# The effective hole mass of crystals of three elements and how to select by it

Consider 12 crystals of three elements. Using MS1 in VASP, we calculate the effective hole mass candidate by candidate until one reaches 0.44 mₑ within 0.04 mₑ. For each candidate, the minimum direct gap has been calculated before, and we gather these values in the table below.

| candidate | minimum direct gap (eV) |
|---|---|
| BeGeN2 (I-42d) | 3.8 |
| Al2GeSe (I-42d) | 1.8 |
| SrAg2Se2 (P-3m1) | 0.9 |
| Ca2ZrO4 (I4/mmm) | 3.9 |
| SrAg2S2 (P-3m1) | 1.2 |
| Ba3Ga2O6 (I4/mmm) | 1.8 |
| LaAlSe3 (R-3c) | 1.0 |
| CaTiN2 (I-42d) | 3.1 |
| TiZnN2 (I-42d) | 2.8 |
| MgZn3Se4 (P3m1) | 1.9 |
| SrAg2Te2 (P-3m1) | 1.1 |
| MgGeN2 (I-42d) | 3.1 |

Earlier results for crystals of three elements show that those with a larger minimum direct gap mostly have a larger effective hole mass, and we use this to guide the choice among the candidates.

First we calculate SrAg2Te2 and obtain an effective hole mass of 0.22 mₑ. This is too low, so we turn to a crystal with a larger minimum direct gap: Al2GeSe, whose minimum direct gap is 1.8 eV. It gives 0.57 mₑ. The value lies above the target, so the next candidate should have a smaller minimum direct gap. We take SrAg2S2, with 1.2 eV, and obtain 0.46 mₑ. With this result the search ends, since the crystal matches the target of 0.44 mₑ.